Runs with r2SCAN in VASP 6.6.1 determine at which biaxial strain in the (001) plane the mean nearest-neighbour distance of WMo2N3 (Cmc2_1) comes to 2.170 Å, within 0.001 Å. Calculations are available only at -0.75, 0, +0.75 and +1.5 %.

The run at 0 % comes first and gives 2.166 Å.

The value so far is too low. Since stretching a crystal usually moves its atoms apart, the next setting is +1.5 %, which gives 2.174 Å.

The last two runs, joined by a straight line, point to about +0.75 %. The nearest setting, +0.75 %, gives 2.170 Å.

This is within tolerance of the target, 2.170 Å, and the search ends after three runs.